For 15 films that contain lithium, the task is to find one whose ionisation energy equals 5.06 eV within 0.20 eV, by calculating the ionisation energy of single candidates in GPAW 26.7.0 with HSE06@PBE. The geometries were taken from an earlier relaxation with r2SCAN.

For each candidate, the band gap has been obtained in earlier calculations. These values are listed here.

| candidate | crystal structure | film | band gap (eV) |
|---|---|---|---|
| LiF(110) | rock salt | 7.2 Å | 8.0 |
| Li3Al2GaO6(010) | C2/m | 4.3 Å | 4.1 |
| LiC(100) | Immm | 10.9 Å | 4.6 |
| Li2GePbS4(100) | I-42m | 6.5 Å | 2.8 |
| Na5LiC6(010) | Imm2 | 12.1 Å | 4.7 |
| LiInSe2(010) | Pna2_1 | 12.6 Å | 2.7 |
| BaLi2GeS4(100) | I-42m | 16.7 Å | 3.2 |
| Li2Se(111) | antifluorite | 17.4 Å | 4.0 |
| NaLiSiH6(110) | F-43m | 10.0 Å | 2.9 |
| Li4HN(110) | I4_1/a | 3.4 Å | 2.3 |
| LiMgAs(110) | half-Heusler | 11.0 Å | 2.1 |
| LiBO2(010) | P2_1/c | 4.4 Å | 7.1 |
| Li2GeO3(100) | Cmc2_1 | 14.5 Å | 5.6 |
| Li2SO4(100) | P2_1/c | 8.1 Å | 7.6 |
| LiBr(001) | rock salt | 13.8 Å | 6.0 |

Among films that contain lithium, a larger band gap has mostly been found together with a higher ionisation energy in earlier results, and the search is guided accordingly.

A first calculation for LiInSe2(010) gave an ionisation energy of 6.63 eV. To bring the value down, the search moved to a smaller band gap: LiMgAs(110), with 2.1 eV, gave 4.96 eV. This is within the tolerance of the target, so this crystal is the one sought, and the search was ended after two runs.